We look for the pressure that brings the minimum direct gap of SiC (wurtzite) to 4.979 eV, within 0.009 eV, calculating each setting with mBJ in VASP 6.6.1. All structures used here come from a prior relaxation with PBEsol. Only the settings 0, 5, 10, 15 and 20 GPa are available, so the search is limited to these values.

The search opens with a run at 15 GPa, which gives 5.064 eV.

Since the value is too high and one run cannot tell the direction, we also run at 20 GPa. The result is 5.103 eV.

The linear estimate from the last two runs puts the target near 4.1 GPa. We run at 5 GPa, the closest setting available, and get 4.978 eV.

This meets the target of 4.979 eV within the tolerance. The search is complete.